Biaxial strain in the (001) plane needed to reach a target volume per atom for FeCoNiCu (Pmm2)

Using VASP 6.6.1 with PBEsol, we look for the biaxial strain in the (001) plane at which the volume per atom of FeCoNiCu (Pmm2) comes to 10.996 Å³, to within 0.030 Å³. Runs are possible only at -1.5, 0, +1.5 and +3 %.

First run: 0 %, giving 10.793 Å³. The value so far is too low. Since stretching a crystal usually gives it more volume, the next run moves to +1.5 %, which gives 11.005 Å³. The target of 10.996 Å³ is met within the tolerance, and the search is complete after two runs.